A crystal is sought among 12 crystals that contain zirconium whose effective hole mass lies within 0.07 mₑ of 2.11 mₑ. The candidates are calculated in turn with vdW-DF-cx, run in SIESTA. The band gap of each candidate is known from earlier calculations and is listed below.

| candidate | structure | band gap (eV) |
|---|---|---|
| ZrHfPb2O6 | I4mm | 2.247 |
| ZrHfTiSiO8 | Pmm2 | 3.061 |
| ZrPCl | P-4m2 | 0.469 |
| Rb2Zr2Au2PN3 | Fmm2 | 0.737 |
| Li2ZrWO6 | R3 | 3.076 |
| ZrNCl | R-3m | 1.652 |
| ZrTi3N4Cl4 | Cmm2 | 0.801 |
| ZrGeO4 | P2_1/c | 2.696 |
| ZrS2 | P4_2/nmc | 0.712 |
| LiZrAlPd | F-43m | 0.792 |
| ZrSiC2 | P6_3mc | 0.813 |
| ZrTiPb2O6 | I4mm | 2.297 |

The choice is guided by a trend seen in earlier results for crystals that contain zirconium: where the band gap is larger, the effective hole mass is mostly larger.

For ZrGeO4, chosen first, the result is 1.11 mₑ. The last value is too low. Choosing a larger band gap leads to Li2ZrWO6, with a band gap of 3.076 eV, which gives 2.22 mₑ. From a linear estimate, the target corresponds to a band gap of roughly 3.038 eV. We therefore calculate ZrHfTiSiO8, whose band gap of 3.061 eV is nearest to this, and obtain 2.10 mₑ. This crystal is the one sought, and the search ends.